We seek, among 13 crystals of space group P3m1, one with an effective electron mass of 0.359 mₑ (tolerance 0.020 mₑ). Candidates are calculated one by one with LAK in VASP 6.6.1. The geometries used here come from relaxations with PBEsol. The candidates and their minimum direct gaps, as found in earlier calculations, are given in the table.

```
candidate   minimum direct gap (eV)
YAlN2                          3.24
AlGaInSb3                      0.39
InBN2                          1.33
MgCd5SeS5                      1.88
CsRbHfF6                       8.08
CsRbZrF6                       7.70
AlBN2                          5.94
Zn3Cd3Se5S                     1.56
Zn6TeS5                        1.00
Al7GaN8                        4.50
Cd5HgTe6                       0.85
Zn3Be3Se5S                     3.16
Cd6TeS5                        0.32
```

For crystals of space group P3m1, earlier results show the effective electron mass is mostly larger where the minimum direct gap is larger. That points the way. We begin with Zn3Be3Se5S, which gives 0.299 mₑ. The value is too low. Moving to a larger minimum direct gap, YAlN2 (3.24 eV) gives 0.353 mₑ. The result agrees with the target of 0.359 mₑ within the tolerance, so this is the crystal sought.